Looking for an effective electron mass of 0.25 mₑ within 0.02 mₑ among 9 crystals of two elements, calculating one candidate at a time with r2SCAN in VASP 6.6.1. Each candidate's minimum direct gap is known from previous calculations and listed below.

```
candidate	structure	minimum direct gap (eV)
ZnS	wurtzite	2.80
In2S3	Cc	2.11
BaSe	CsCl type	1.84
KF	rock salt	6.91
Bi2O3	R-3c	3.04
Si2C3	I-4m2	1.93
CaF2	fluorite	8.24
HfO2	P4_2/nmc	5.37
SnO2	P4_2/nmc	1.78
```

The choice is guided by earlier results for crystals of two elements, where a larger minimum direct gap mostly came with a larger effective electron mass.

We started with HfO2. Its effective electron mass comes out at 0.86 mₑ. Since the value exceeds the target, the next candidate is SnO2, whose minimum direct gap is smaller at 1.78 eV. Its result is 0.18 mₑ. From a straight line through the last two results, we'd want a minimum direct gap near 2.15 eV. In2S3 comes nearest (2.11 eV) and gives 0.24 mₑ. This one fits 0.25 mₑ within the tolerance, so the search ends here after three runs.